### Locating a desired value of mean nearest-neighbour distance among crystals of space group R3m that contain oxygen

To find which of 8 crystals of space group R3m that contain oxygen reaches a mean nearest-neighbour distance of 1.9693 Å to within 0.0090 Å, candidates were calculated in turn using HSE06 as implemented in the unnamed code. The candidates are listed below together with their known mean atomic masses.

| candidate | mean atomic mass (u) |
|---|---|
| LaSbO3 | 62 |
| RbNbO3 | 45 |
| ScSbO3 | 43 |
| CdO | 64 |
| PbTiO3 | 61 |
| MgGaInO4 | 39 |
| ZnO | 41 |
| HgO | 108 |

Among crystals of space group R3m that contain oxygen, a higher mean atomic mass has in earlier results mostly gone with a larger mean nearest-neighbour distance, which served as a guide in choosing the next candidate.

1. For RbNbO3, the first crystal calculated, the mean nearest-neighbour distance is 2.0502 Å.
2. Too high a value calls for a lower mean atomic mass, so ZnO, with 41 u, follows and gives 1.9777 Å.

Its result meets the target of 1.9693 Å within the tolerance, which identifies it as the crystal sought.